# Looking among crystals with the rock-salt structure for one with a given shear modulus

Among 10 crystals with the rock-salt structure, I looked for one with a shear modulus of 46 GPa (within 6 GPa), calculating the candidates one after another with vdW-DF-cx in SIESTA 5.4.2.

The candidates and their mean nearest-neighbour distances, as obtained in earlier calculations, are as follows:

| candidate | mean nearest-neighbour distance (Å) |
|---|---|
| BN | 1.752 |
| InAs | 2.854 |
| CaS | 2.833 |
| NaF | 2.356 |
| SnTe | 3.182 |
| NaBr | 3.000 |
| MgTe | 2.986 |
| CdTe | 3.022 |
| LuS | 2.668 |
| ScN | 2.241 |

Among crystals with the rock-salt structure, earlier results indicate that a larger mean nearest-neighbour distance usually goes with a lower shear modulus. That trend is used to guide the search.

MgTe was calculated first and gives a shear modulus of 34 GPa. The value falls short, so the next choice is CaS, whose mean nearest-neighbour distance of 2.833 Å is smaller. Its result is 43 GPa. Since this meets the target value 46 GPa, the search is finished.